Using MACE-MPA-0 in MACE 0.3.16, we seek the pressure for which the density of Ge2SnPb5C4 (P3m1) comes to 8.690 g/cm³, allowing a tolerance of 0.030 g/cm³. Runs were possible at 0, 0.5, 1 and 2 GPa and at no other settings, which limits the question to these points.

Starting at 0 GPa, the calculation returns 8.467 g/cm³. The value so far was too low. Because pressure raises the density, the next run used 0.5 GPa, which gave 8.541 g/cm³. The last step went the right way but not far enough, so the next run is at 2 GPa, further on. It gives 8.742 g/cm³. The results at 0.5 GPa and 2 GPa enclose the target, so 1 GPa, between them, is tried next. It yields 8.612 g/cm³. Although the results for the adjacent settings 1 GPa and 2 GPa enclose the target of 8.690 g/cm³, both lie outside the tolerance, so the search found no suitable setting. The closest is 2 GPa, with 8.742 g/cm³, and a straight-line estimate puts the crossing at about 1.60 GPa.

The following table summarizes each of the runs described above, listed in the order they were made.

```
pressure (GPa)  density (g/cm³)
0                         8.467
0.5                       8.541
2                         8.742
1                         8.612
```